Calculations with PET-OMat-S in UPET serve to establish the biaxial strain in the (001) plane at which LaTiO3 (Pnma) attains a mean nearest-neighbour distance of 2.1215 Å, within 0.0010 Å. The available runs are restricted to the settings -1.5, -0.75, 0, +0.75 and +1.5 %.

The initial run is made at 0 % and gives 2.1153 Å.

As the current value is too low and stretching a crystal usually moves its atoms apart, the search moves to +0.75 %. The result there is 2.1213 Å. With this result the target of 2.1215 Å is met within the tolerance, and the search ends.